For TiO2 (Pbcn), the question is which strain along [001] under uniaxial stress gives a minimum direct gap of 4.999 eV, within 0.004 eV. Calculations with PBEsol0, run in the unnamed plane-wave code, are used to answer it. Before these calculations, the structures had been relaxed with another method, PBEsol. Calculations are available only at the following settings: -0.5, 0, +0.5 and +1 %.

The search starts at +1 %, and the value there is 4.928 eV. Run one used an extreme setting and fell short of the target. With only one direction left to try, +0.5 % came next and gave 4.969 eV. A straight line through the last two runs reaches the target at about +0.13 %. The nearest available setting is 0 %, which gives 5.000 eV. This meets the target within the tolerance, and the search stops after three runs.